The aim is to find, among 13 crystals of space group I-42m, one whose elastic constant C13 comes to 121.71 GPa, within 3.00 GPa. I ran MACE-MPA-0 in MACE 0.3.16 for one candidate at a time. For reference, this table shows the volume per atom of each candidate from earlier calculations.

```json
[
  {"candidate": "NiPb3P4", "volume per atom (Å³)": 26.1},
  {"candidate": "In2CdGeSb4", "volume per atom (Å³)": 34.4},
  {"candidate": "HfTiNb2O8", "volume per atom (Å³)": 11.0},
  {"candidate": "Zn4TeSe2S", "volume per atom (Å³)": 24.2},
  {"candidate": "Zn2GaAgTe4", "volume per atom (Å³)": 30.8},
  {"candidate": "Al4As3P", "volume per atom (Å³)": 22.7},
  {"candidate": "In2CdGeBi4", "volume per atom (Å³)": 37.6},
  {"candidate": "Cu2PS4", "volume per atom (Å³)": 19.6},
  {"candidate": "ZrNb2GeO8", "volume per atom (Å³)": 11.0},
  {"candidate": "In2CdGeP4", "volume per atom (Å³)": 24.9},
  {"candidate": "In2CdGeAs4", "volume per atom (Å³)": 28.1},
  {"candidate": "GaInAg2S4", "volume per atom (Å³)": 23.7},
  {"candidate": "Hf3NbO8", "volume per atom (Å³)": 11.2}
]
```

Among crystals of space group I-42m, the earlier calculations mostly pair a larger volume per atom with a lower elastic constant C13. I applied this rule only to crystals of space group I-42m when choosing the next candidate.

For the first candidate, NiPb3P4, I obtained 47.49 GPa. The value lies below the target, so I went on to ZrNb2GeO8, whose volume per atom is smaller (11.0 Å³). It gave 120.37 GPa. That matches the target of 121.71 GPa within the tolerance, which makes this crystal the one sought. The search took two runs.